The task is to find, among 13 crystals of four elements, one with a formation energy of -1.8986 eV/atom, to within 0.1000 eV/atom. Each candidate is calculated separately with r2SCAN in VASP. Earlier calculations give the mean nearest-neighbour distance for every candidate, as listed below.

| candidate | mean nearest-neighbour distance (Å) |
|---|---|
| InAgAuPd (F-43m) | 2.8325 |
| Ba4NbInO8 (C2/m) | 2.2231 |
| HfTi2VSi4 (Pmmm) | 2.5700 |
| KLaRu2O6 (Imm2) | 2.0804 |
| Zr2Hf2CN3 (Cm) | 2.2640 |
| LaTiAl2O6 (Imm2) | 1.9443 |
| Ni3AgSn2Sb (Cm) | 2.5387 |
| Al3GaSb2As2 (P3m1) | 2.5177 |
| Li5PS4Cl2 (Amm2) | 2.2190 |
| AgHgSI (Pmma) | 2.5854 |
| AlGa4P4N (Cm) | 2.1896 |
| ZnAlSbTe (R3m) | 2.6386 |
| Ge3SnPb3C (Cm) | 2.4385 |

For crystals of four elements, previous results suggest a simple guide: where the mean nearest-neighbour distance is larger, the formation energy is mostly higher as well. The candidates are picked with this in mind.

The first candidate is Ge3SnPb3C, with a formation energy of 0.5030 eV/atom.

Because this is too high, we try LaTiAl2O6, which has a smaller mean nearest-neighbour distance (1.9443 Å), and obtain -3.3304 eV/atom.

The last two points, on a straight line, reach the target at a mean nearest-neighbour distance near 2.1289 Å. The nearest candidate still untried is KLaRu2O6 (2.0804 Å), which gives -1.9638 eV/atom.

This crystal is the one that was looked for, so the search ends here.